The target is a density of 5.736 g/cm³ for ZnTe (zinc blende), to within 0.004 g/cm³. The setting varied is share of Zn replaced by Cd, and each run uses PBEsol in VASP. Of all possible settings, only 0, 25, 50, 75 and 100 % are covered by calculations.

A first calculation at 50 % returns 5.805 g/cm³. Too high, and with only one point the trend is unknown. A run at 25 % gives 5.777 g/cm³. Moving further in the same direction, to 0 %, gives 5.736 g/cm³. With that, the result lies within the tolerance, and the search stops after three runs.